# Finding the pressure at which Ca2VN3 (C2/c) attains a chosen electronic permittivity

The aim here is to find at which pressure the electronic permittivity of Ca2VN3 (C2/c) comes to 7.223, within 0.008. I answer this with PBEsol calculations in the unnamed code. Calculations can be carried out only at the following settings: 0, 2, 4 and 6 GPa.

The first run, at 0 GPa, gave 7.074. My first run, at an end of the range of settings, fell short of the target. With every remaining setting on one side of it, I continued with 4 GPa and obtained 7.174. A linear estimate from the last two runs places the target near 6.0 GPa. I therefore ran at 6 GPa, the closest setting available, and obtained 7.226. This lies within the tolerance around the target of 7.223, so I ended the search after three runs.